## Finding the pressure that gives MnBr2 (C2/m) a target lattice parameter b

At what pressure does the lattice parameter b of MnBr2 (C2/m) come to 3.7771 Å, within 0.0020 Å? To find out, we ran rev-vdW-DF2 calculations in VASP 6.6.1 at several settings. Runs are only possible at the following settings: 0, 0.5, 1 and 1.5 GPa.

At 0 GPa, the first calculation yields 3.8221 Å. Our current value is too high. Physics points the way here: pressure usually shortens the lattice parameters. Following that, we moved to 1 GPa and obtained 3.7905 Å. Drawing a straight line through the last two results puts the target near 1.42 GPa, so we run at 1.5 GPa, the closest setting available, and get 3.7762 Å. This meets the tolerance, and the search is finished.

Taken together, the calculations above make up the following sequence of runs.

| pressure (GPa) | b (Å) |
|---|---|
| 0 | 3.8221 |
| 1 | 3.7905 |
| 1.5 | 3.7762 |